Screening crystals of space group Pm by effective electron mass

We calculate the effective electron mass of 11 crystals of space group Pm one after another, with rVV10 in the unnamed plane-wave code, until one lands within 0.1 mₑ of 0.6 mₑ. The minimum direct gap of each candidate is known from earlier calculations and appears below.

```
candidate,minimum direct gap (eV)
Cu2C2SN2O,2.3
As3PS6,0.5
Mo4Te7Se,0.8
CdSn5S6,0.8
Al2Bi2Te3S3,0.6
Ag2C2SN2O,2.2
WMo3S12,1.0
Mo4Te3Se4S,0.8
CrMo3O12,1.4
Au2C2SN2O,1.8
Sn4Te2SeS,0.8
```

The choice follows a trend seen in earlier results for crystals of space group Pm. Those with a larger minimum direct gap mostly have a larger effective electron mass. The first calculation treats CrMo3O12 and yields 1.6 mₑ. The result exceeds the target. We move to a smaller minimum direct gap and pick As3PS6 (0.5 eV), which gives 0.3 mₑ. From a straight line through the last two points, the target falls at a minimum direct gap of about 0.7 eV. We take Al2Bi2Te3S3 (0.6 eV), the nearest one left, and get 0.2 mₑ. The result for Al2Bi2Te3S3 breaks the expected trend and moves away from the target, so more than the minimum direct gap counts. Since the value is too low, we choose WMo3S12, whose minimum direct gap is larger at 1.0 eV. Its result is 2.2 mₑ. The value is too high. Next comes Mo4Te7Se, with a smaller minimum direct gap of 0.8 eV, and it gives 0.6 mₑ. The value falls within the tolerance, which makes this the crystal the search looks for.